### Using the biaxial strain in the (11-20) plane to bring the minimum direct gap of GaAlN2 (P3m1) to a wanted value

Suppose we need GaAlN2 (P3m1) with a minimum direct gap of 2.568 eV, within 0.020 eV. Which biaxial strain in the (11-20) plane achieves this? Calculations with PBE in VASP will tell. Calculations are available only at the following settings: -1.5, -0.75, 0, +0.75 and +1.5 %.

At 0 %, the first result is 2.696 eV. Because the result is too high and one run gives no direction, we add a run at -1.5 %, which yields 2.803 eV. Fitting a straight line to the last two results puts the target at roughly +1.79 %. Running at +1.5 %, the nearest setting, gives 2.418 eV. Since the target falls between the values at 0 % and +1.5 %, the next run is at +0.75 %, between the two. The result is 2.559 eV. That value lies close enough to the target of 2.568 eV, and the search stops after four runs. For exactly 2.568 eV, interpolation between the runs gives about +0.701 %.